Locating a desired formation energy among crystals of space group I4/mmm

This section looks among 11 crystals of space group I4/mmm for one whose formation energy lies within 0.07 eV/atom of -0.77 eV/atom. Each candidate was calculated in turn with r2SCAN in VASP.

Earlier calculations provide the following values of the mean nearest-neighbour distance for the candidates.

```
candidate,mean nearest-neighbour distance (Å)
Zr3TiN4,2.24
Y2ScAlN4,2.26
PdPb3O4,2.25
SrS2,2.44
LaNi2Si2,2.50
VSi2,2.55
ZrCo2Si2,2.36
HgSb3,3.26
Na3ScI4F2,2.58
W2MoSi6,2.59
ScZn2Ge2,2.61
```

For crystals of space group I4/mmm, earlier results indicate that the formation energy is mostly higher where the mean nearest-neighbour distance is larger. I chose the candidates accordingly.

I began with Y2ScAlN4, which gave -1.63 eV/atom.

This is too low, so I turned to a crystal with a larger mean nearest-neighbour distance: W2MoSi6, whose mean nearest-neighbour distance is 2.59 Å. It gave -0.36 eV/atom.

A straight line through the last two results put the target at a mean nearest-neighbour distance of about 2.48 Å. Of the remaining candidates, LaNi2Si2 came nearest (2.50 Å) and gave -0.79 eV/atom.

The calculation for LaNi2Si2 gave -0.79 eV/atom, which meets the target of -0.77 eV/atom.